Looking through crystals that contain hafnium for a given volume per atom

Among 10 crystals that contain hafnium, I searched for one with a volume per atom of 12.0 Å³, to within 0.7 Å³, calculating candidates one by one with LDA in SIESTA. The candidates and their mean atomic masses, which are already known:

```
candidate          mean atomic mass (u)
MgHfSe3 (R-3)                     87.94
HfSnTe2Se2 (Pm)                  118.39
HfV2WO8 (Pmmm)                    49.35
ZrHfSi2O8 (I-4m2)                 37.82
HfMnIrGe (F-43m)                 124.57
HfSn3O6 (P4/mmm)                  63.06
ZrHfTi4N6 (C2)                    45.44
ZrHf7C8 (C2/m)                    89.80
HfTaSi2 (P4/mmm)                 103.90
Hf3SnO8 (P3m1)                    65.18
```

In earlier results for crystals that contain hafnium, the mean atomic mass and the volume per atom mostly rise together, with a higher mean atomic mass usually meaning a larger volume per atom. This guides my choice.

My first calculation is for HfMnIrGe. The result is 14.1 Å³.

To bring the value down I go to a lower mean atomic mass: HfTaSi2 at 103.90 u gives 17.1 Å³.

The rule of thumb fails for HfTaSi2: the result moved away from the target. Clearly the mean atomic mass is not all that matters. I keep searching. To bring the value down I go to a lower mean atomic mass: ZrHf7C8 at 89.80 u gives 12.0 Å³.

So this is the one, found after three runs.